Finding the right bulk modulus among crystals of space group R3m that contain molybdenum

Which of 9 crystals of space group R3m that contain molybdenum had a bulk modulus of 243.59 GPa, within 4.00 GPa? The bulk modulus was calculated for one candidate at a time with PET-OMat-S in UPET.

The table below shows the mean nearest-neighbour distance for every candidate, taken from earlier calculations.

```
candidate	mean nearest-neighbour distance (Å)
GaMo2C	2.28
Ta3WMo3	2.75
Nb4MoCN4	2.19
WMoC	2.13
TiAl3Ni3Mo	2.49
HfMoSiC	2.30
HfFe2MoSb2	2.50
CoRu3Mo3	2.69
TiMoHN	2.10
```

Among crystals of space group R3m that contain molybdenum, a larger mean nearest-neighbour distance had mostly gone together with a lower bulk modulus in earlier results. The search made use of this.

Ta3WMo3 was calculated first. Its bulk modulus came to 233.95 GPa. Since the value was below the target, CoRu3Mo3 was tried next, with a smaller mean nearest-neighbour distance of 2.69 Å. The result was 246.21 GPa. With that result, the search had found its crystal after two runs.